# A search over share of Ba replaced by Pb for a chosen band gap of BaSe (rock salt)

This search concerned the share of Ba replaced by Pb needed for BaSe (rock salt) to reach a band gap of 0.3 eV, within 0.1 eV. The band gap was calculated with PBEsol, using CP2K. Only the settings 0, 25, 50, 75 and 100 % were available for the runs.

A first run was made at 50 % and gave 0.8 eV. The value lay above the target, but one run did not indicate the direction of change. A second run at 75 % gave 0.3 eV. The search was therefore finished, having reached 0.3 eV within the tolerance.